Calculations with SevenNet-0 in SevenNet 0.13.0 are made one candidate at a time, to find which of 12 crystals that contain phosphorus has a longitudinal speed of sound of 3.56 km/s, within 0.06 km/s. As a starting point, here is the volume per atom of each candidate from earlier calculations.

| candidate | volume per atom (Å³) |
|---|---|
| GaIn6P7 (R3m) | 25.6 |
| KBa4P3O (I4/mcm) | 30.3 |
| In2AsP (P3m1) | 27.8 |
| Ga6Sb2AsP3 (Pm) | 23.8 |
| Ga2CuPSe2 (I-4m2) | 21.9 |
| In7Sb2P5 (R3m) | 29.1 |
| AlGaIn3P5 (R3m) | 24.1 |
| In2CuPSe2 (I-4m2) | 25.7 |
| AlGa7SbP7 (Cm) | 21.7 |
| Ga4SbAsP2 (P-42m) | 23.3 |
| Ca3Ag3AsP2 (P-6) | 20.7 |
| Cu2PF (P-4m2) | 13.3 |

A useful pattern holds for crystals that contain phosphorus in earlier results: a larger volume per atom mostly comes with a lower longitudinal speed of sound.

First up is KBa4P3O, with a result of 3.28 km/s. Since the value is below the target, In2AsP follows, its volume per atom of 27.8 Å³ being smaller. It returns 4.05 km/s. By a linear estimate from the last two results, the target lies near a volume per atom of 29.4 Å³. The closest remaining candidate is In7Sb2P5, at 29.1 Å³, which yields 3.63 km/s. In the end, no crystal turned up. Between 29.1 Å³ and 30.3 Å³ is where the volume per atom of the sought crystal ought to fall, according to both the rule behind the search and the values obtained so far, but every candidate not yet tried lies outside that band. The best near miss was In7Sb2P5, at 3.63 km/s.